The aim is a pressure of 1.43 GPa (tolerance 0.10 GPa) for CdIn2Te4 (I-4), to be reached by varying the isotropic strain. Calculations use PBEsol in the unnamed code. Only the settings -3, -2.25, -1.5 and -0.75 % are admissible for the calculations.

A first calculation at -2.25 % returns 2.22 GPa. -0.75 % is chosen next because the value is too high and compressing the lattice raises the pressure. This run gives 0.63 GPa. A linear estimate from the last two points places the target near -1.50 %. We run the closest setting, -1.5 %, and obtain 1.37 GPa. This value falls inside the tolerance, which concludes the search.